# Which of the crystals of space group Cm has the wanted effective hole mass

The task is to find, among 11 crystals of space group Cm, one whose effective hole mass is 0.132 mₑ within 0.020 mₑ. The effective hole mass comes from r2SCAN calculations in VASP, run for one candidate at a time. All geometries come from an earlier relaxation with PBE+D3(BJ). The table lists the minimum direct gap for each candidate, as obtained in earlier calculations.

| candidate | minimum direct gap (eV) |
|---|---|
| Hf5Se4S6 | 0.95 |
| Sn3Se4S2 | 0.96 |
| WMoSeS3 | 1.65 |
| In6Te3Se2S | 0.41 |
| AsPI4N2 | 1.61 |
| W3MoSe2S6 | 1.51 |
| ZrHf2Se3S3 | 0.97 |
| AlGaIn4Se3S3 | 1.74 |
| WMoSe2S2 | 1.52 |
| Hf3Se2S4 | 1.08 |
| Zr2Hf2Se3S5 | 0.74 |

The choice follows a trend seen in earlier results for crystals of space group Cm: those with a larger minimum direct gap mostly have a larger effective hole mass as well.

First up is AsPI4N2. Its effective hole mass comes out at 1.374 mₑ.

The last result lies above the target. Going to a smaller minimum direct gap, the choice is In6Te3Se2S with 0.41 eV, giving 0.129 mₑ.

With this result inside the tolerance, the search is complete after two runs.